Among 11 crystals of space group R3m, we look for an elastic constant C12 of 24.1 GPa within 5.0 GPa. Candidates are run one after another, with PBEsol in the unnamed plane-wave code.

We already have the mean nearest-neighbour distance of every candidate from earlier calculations. The table shows them.

```
candidate    mean nearest-neighbour distance (Å)
ZrTiSn2O6                                  2.001
Zn3CdSiSnO8                                1.893
TaVWC2                                     2.104
ZrVC                                       2.111
Ge4TeSe3                                   2.674
In2SbP                                     2.619
Al3InBAs5                                  2.365
Y2ScGaN4                                   2.285
Y2ScInN4                                   2.333
CuGePS                                     2.222
Y2ScAlN4                                   2.268
```

In crystals of space group R3m, a lower elastic constant C12 mostly goes with a larger mean nearest-neighbour distance, according to earlier results. This guides the search.

We start with CuGePS, which gives 66.8 GPa.

This is too high, so we pick a crystal with a larger mean nearest-neighbour distance: Y2ScInN4, at 2.333 Å. It gives 108.3 GPa.

The result for Y2ScInN4 moved away from the target, against the rule of thumb. So the mean nearest-neighbour distance is not all that counts. We continue. Since the result is too high, the next candidate has a larger mean nearest-neighbour distance: In2SbP, at 2.619 Å, giving 35.5 GPa.

From the last two results, a straight line gives about 2.664 Å for the mean nearest-neighbour distance. We take Ge4TeSe3 (2.674 Å) and get 25.6 GPa.

This crystal is the one we were looking for.